**A computational search of crystals of space group R-3m for a specified maximum zone-centre phonon frequency without LO shift**

Among 9 crystals of space group R-3m, the aim is a maximum zone-centre phonon frequency without LO shift of 327.9 cm⁻¹ (tolerance 10.0 cm⁻¹). Candidates are calculated one by one using PET-OMat-S in UPET.

Earlier calculations give the bulk modulus of each candidate:

| candidate | bulk modulus (GPa) |
|---|---|
| Ta4Nb3C7 | 301.72 |
| GaAuO2 | 150.73 |
| Hf3Nb2N5 | 262.26 |
| Ta4MoC5 | 318.44 |
| Al2In2CoAu | 70.99 |
| Ta6V7 | 182.15 |
| SnPbSe2 | 45.97 |
| Cr3Al4C6 | 179.45 |
| LaMg2Pd9 | 118.15 |

Earlier results for crystals of space group R-3m show that a higher bulk modulus mostly goes with a higher maximum zone-centre phonon frequency without LO shift, which guides the choice of candidates.

Starting with Hf3Nb2N5, we obtain a maximum zone-centre phonon frequency without LO shift of 530.1 cm⁻¹. The value is too high. Next comes Cr3Al4C6, with a lower bulk modulus of 179.45 GPa, giving 831.8 cm⁻¹. Contrary to the expected trend, Cr3Al4C6 moves the result away from the target. The bulk modulus is clearly not the whole story. To lower the result, the search moves to a lower bulk modulus with SnPbSe2 (45.97 GPa), which gives 136.2 cm⁻¹. A linear estimate from the last two results places the target near a bulk modulus of 82.76 GPa. The closest remaining candidate, Al2In2CoAu at 70.99 GPa, yields 334.6 cm⁻¹. This crystal meets the target of 327.9 cm⁻¹ within the tolerance, so the search stops here.